**Target minimum direct gap within crystals that contain gallium**

Sought among 10 crystals that contain gallium: a minimum direct gap of 3.579 eV, within 0.090 eV. Candidates are calculated one at a time with LDA in SIESTA. Before these calculations, all structures were relaxed with PBEsol.

Each candidate with its mean atomic mass, known beforehand:

```
candidate    structure  mean atomic mass (u)
Al2GaAs2P         P3m1                    51
GaInO3            C2/m                    47
Sr2NbGaO6       P4/mmm                    43
Ga2Tl2Te3Se       Fmm2                   126
GaAl3N4           P3m1                    26
Ga2InP3           P3m1                    58
AlGaB2N4          P3m1                    22
GaSbSe3             Cc                    86
GaAlN2          P4/mmm                    31
YSc2Ga3N6           Cm                    39
```

Previous results for crystals that contain gallium mostly pair a higher mean atomic mass with a smaller minimum direct gap, and candidates are chosen accordingly.

1. The first candidate, Ga2Tl2Te3Se, gives 0.213 eV.
2. Since the result falls short, the next pick has a lower mean atomic mass: GaAl3N4 at 26 u, yielding 3.542 eV.

Match found after two runs: this crystal meets 3.579 eV within tolerance.